**The biaxial strain in the (11-20) plane at which CdCoO2 (R-3m) attains a chosen volume per atom**

We next determine the biaxial strain in the (11-20) plane that gives CdCoO2 (R-3m) a volume per atom of 10.870 Å³, within 0.005 Å³, through a series of PBEsol calculations in the unnamed code. Runs are available at -3.6, -2.4, -1.2 and 0 % and at no other settings.

A first run at 0 % returns 10.917 Å³. The value so far is too high. Since stretching a crystal usually gives it more volume, the next run moved to -2.4 %, which gave 10.856 Å³. The runs at -2.4 % and 0 % bracket the target. At -1.2 %, in between them, we obtain 10.882 Å³. The target of 10.870 Å³ is bracketed by the results for -2.4 % and -1.2 %, adjacent settings, but both miss the tolerance. The best available choice is -1.2 %, giving 10.882 Å³. Drawing a straight line between the two results, the target would be reached at about -1.8 %.